At which biaxial strain in the (001) plane does the volume per atom of NbVO5 (Cm) reach 13.8 Å³, within 0.1 Å³? Calculations with PBE in SIESTA 5.4.2 answer this. Runs can only be done at -1.5, 0, +1.5 and +3 %. Nothing in between is available.

A first run at 0 % gives a value of 13.4 Å³. We know that stretching a crystal usually gives it more volume. With the value so far too low, the next setting to try is +1.5 %. It gives 13.6 Å³. From a linear estimate through the last two points, the target lies near +3.0 %. The closest available setting, +3 %, yields 13.8 Å³. The target of 13.8 Å³ is met within the tolerance, and the search finishes after three runs.